Which share of Cu replaced by Pt gives CaCu5 (P6/mmm) a density of 15.43 g/cm³, within 0.40 g/cm³? Calculations with r2SCAN in GPAW 26.7.0 settle this. Only 0, 20, 60, 80 and 100 % are available as settings for the runs.

At 20 %, the first calculation yields 8.73 g/cm³. This is too low, and one run does not show which way to go, so we try 0 % next. It gives 6.64 g/cm³. From the last two runs, a linear estimate gives about 84 %. The nearest setting we can use is 80 %, and it gives 13.96 g/cm³. Fitting a straight line to the last two runs puts the target near 96 %. We take 100 %, the closest setting, which yields 15.41 g/cm³. That is within the tolerance, so no further runs are needed.